Problem: at which biaxial strain in its plane does the mean nearest-neighbour distance of HfTaSe4 (single layer) reach 2.6435 Å, within 0.0010 Å? I answer this with PBE calculations in GPAW. The settings available to me are -2, -1, 0, +1 and +2 %, and nothing in between.

The first run, at 0 %, gives 2.6303 Å. +1 % is the next setting I try, because the value is too low and stretching a crystal usually moves its atoms apart. It yields 2.6367 Å. I draw a straight line through the last two results. It meets the target near +2.1 %, so I run at +2 %, the closest setting, and get 2.6432 Å. This satisfies the tolerance, so no further run is needed.